At which share of Sr replaced by Ca does the volume per atom of Sr3PbO (Pm-3m) come to 26.13 Å³, within 0.30 Å³? Calculations with PBEsol in GPAW are used to answer this. Only the following settings can be computed: 0, 33.3, 66.7 and 100 %.

A first run at 0 % yields 26.91 Å³.

The first run used the setting at one end of the range. Its value was too high. Only settings on one side are left, so 66.7 % is next. It gives 23.84 Å³.

With the target bracketed by 0 % and 66.7 %, the next setting is 33.3 %. The result is 25.40 Å³.

The target of 26.13 Å³ lies between the results for the neighbouring settings 0 % and 33.3 %. Neither result is within the tolerance, so the search ends without a match. The closest is 33.3 % at 25.40 Å³, and linear interpolation places the target near 17 %.